Looking for the right density of states near the Fermi level among crystals that contain platinum

Calculations with PBEsol in Elk 10.4.9 are made one candidate at a time, to find which of 13 crystals that contain platinum has a density of states near the Fermi level of 0.697 states/eV per atom, within 0.020 states/eV per atom. The mean atomic mass of every candidate is already known and is listed below.

| candidate | mean atomic mass (u) |
|---|---|
| LuPt3 (Cu3Au type) | 190.05 |
| PtSi (Pnma) | 111.58 |
| Li2Pt (P6/mmm) | 69.65 |
| YPt3B (R-3m) | 136.99 |
| Li2GaPt (F-43m) | 69.67 |
| Li2PtSb (F-43m) | 82.68 |
| Cd2Pt (antifluorite) | 139.97 |
| PtSn2 (fluorite) | 144.17 |
| Pt2Ge (P6_3/mmc) | 154.26 |
| Mg2Pt (antifluorite) | 81.23 |
| CuPtIrRu (P4mm) | 137.98 |
| Pt3N (P6_322) | 149.81 |
| PtSn (NiAs type) | 156.90 |

Earlier results for crystals that contain platinum show that those with a higher mean atomic mass mostly have a higher density of states near the Fermi level as well, which helps guide the choice.

The search starts with Pt3N, which gives 0.436 states/eV per atom. Since the value is below the target, LuPt3 follows, its mean atomic mass of 190.05 u being higher. It returns 0.691 states/eV per atom. That matches the target of 0.697 states/eV per atom, so this crystal is the one sought.